# Choosing one of the crystals that contain antimony by its effective electron mass

In this part I wanted to find out which of 11 crystals that contain antimony has an effective electron mass of 0.371 mₑ, within 0.020 mₑ. I calculated the effective electron mass for one candidate at a time with PBEsol in Quantum ESPRESSO 7.5.

For each candidate, the band gap is known from earlier calculations, as shown in the following table.

```
candidate,structure,band gap (eV)
BSbO4,P6_422,2.2
Li5SbO5,C2/m,3.1
CaTaSbO6,F-43m,3.1
Rb2Al2Sb2O7,P-3m1,3.5
NaSbN2,R-3m,1.6
MgSiSbAs,I2_12_12_1,0.6
SnSb2O6,P-31m,1.0
AlGa4Sb5,I-4,0.3
B6SbAsP4,C222,0.7
Al6SbAs2P3,C2,0.9
TaNbVSbO10,Pm,1.2
```

I chose the next candidate based on earlier results for crystals that contain antimony, where a larger band gap usually comes with a larger effective electron mass.

The first candidate I calculated was Al6SbAs2P3, and its effective electron mass came out as 0.277 mₑ. This was too low, so I chose a crystal with a larger band gap next: TaNbVSbO10, whose band gap is 1.2 eV. It gave 1.493 mₑ. Using the last two results for a linear estimate, I expected the target at a band gap of about 0.9 eV. Among the remaining crystals, SnSb2O6 with 1.0 eV was the nearest, and its result was 0.352 mₑ. That meets the target of 0.371 mₑ within the tolerance, so this is the crystal I wanted, found after three runs.